The search looks among 12 crystals of space group Pmn2_1 for one with a Debye temperature of 199 K, within 9 K. Each candidate is calculated in turn with SevenNet-0 in SevenNet.

Earlier calculations give the volume per atom of each candidate. The table below lists them.

```
candidate   volume per atom (Å³)
PdRuSiGe                    15.0
NbNF                        13.3
TaRuO4                      11.5
ScInN2                      15.4
PtIrSi2                     15.0
Mo2AsP                      15.9
Ti2Pd2SiGe                  15.4
In2SeS                      26.9
CoPtSiGe                    14.2
LiYTi2O6                    11.1
TaIrO4                      11.7
Zn2TeSe                     26.5
```

In crystals of space group Pmn2_1, the volume per atom and the Debye temperature mostly move in opposite directions, as earlier results show. Those with a larger volume per atom thus tend to have a lower Debye temperature. This guided the search.

The first candidate is Ti2Pd2SiGe. Its Debye temperature is 284 K. The result is above the target. So the next candidate has a larger volume per atom: Mo2AsP, at 15.9 Å³. It gives 326 K. The value for Mo2AsP moved away from the target, against expectation. The volume per atom is therefore not the whole story. The search goes on. To bring the value down, Zn2TeSe is calculated next, with a larger volume per atom of 26.5 Å³. It yields 197 K. This crystal is therefore the one sought.